I searched for the share of Te replaced by S at which the lattice parameter a of MgTe (wurtzite) is 4.5718 Å, give or take 0.0300 Å, using PBEsol in the unnamed code. Only 0, 25, 50, 75 and 100 % are available as settings for these runs.

The run at 75 % came first, with 4.1671 Å.

It came out too low. To find out which way to go, I ran 25 % as well and got 4.4309 Å.

Right direction, not far enough. Going on to 0 % gave 4.5625 Å.

This lands close enough to the target of 4.5718 Å, and the search ended after three runs.